# Matching a target effective hole mass among crystals of four elements

We search 13 crystals of four elements for one with an effective hole mass of 1.266 mₑ within 0.070 mₑ, calculating the effective hole mass with PBEsol in SIESTA for one candidate at a time.

Earlier calculations provide the band gap for every candidate, as the following table shows.

| candidate | band gap (eV) |
|---|---|
| Ga2InBN4 (Cm) | 1.10 |
| YGaIn2N4 (Pm) | 0.66 |
| NaLi4Ag3S4 (P-43m) | 1.10 |
| ZnCd5SeS5 (P3m1) | 0.90 |
| Ga2CdSiAs4 (I-42m) | 0.32 |
| Ca2TaBiO6 (I4/m) | 2.50 |
| TaVSb2O10 (Amm2) | 1.14 |
| LuTa2AlO8 (Immm) | 2.47 |
| Zn4PbSeS4 (R3m) | 0.62 |
| Ba3Hf2SnO9 (P-3m1) | 4.25 |
| Mg6SiTe2C (Fm-3m) | 0.72 |
| ZrHfTi2O8 (I-4) | 3.13 |
| Pb2SbAs3O12 (P312) | 1.93 |

Earlier results for crystals of four elements show that those with a larger band gap mostly have a larger effective hole mass, and this trend guides the choice among the candidates.

For ZnCd5SeS5, the first candidate, we obtain an effective hole mass of 0.389 mₑ.

Being below the target, this points to a crystal with a larger band gap, and LuTa2AlO8, at 2.47 eV, yields 1.285 mₑ.

This crystal is the one sought, and the search ends.